For WP2 (Cmc2_1), the biaxial strain in the (001) plane giving a maximum zone-centre phonon frequency without LO shift of 538 cm⁻¹, with a tolerance of 1 cm⁻¹, was searched for. The calculations were carried out at the PBEsol level using the unnamed plane-wave code. Calculations can be performed only at the following settings: -2, -1, 0, +1 and +2 %.

The first run, at −1 %, gave 544 cm⁻¹. With the value above the target and only one run available, a second point was required. At +1 %, 531 cm⁻¹ was obtained.

Drawing a straight line through the last two points yields about −0.1 % for the target. The next run was therefore performed at 0 %, giving 538 cm⁻¹. The tolerance is met, and the search is concluded with three runs in total.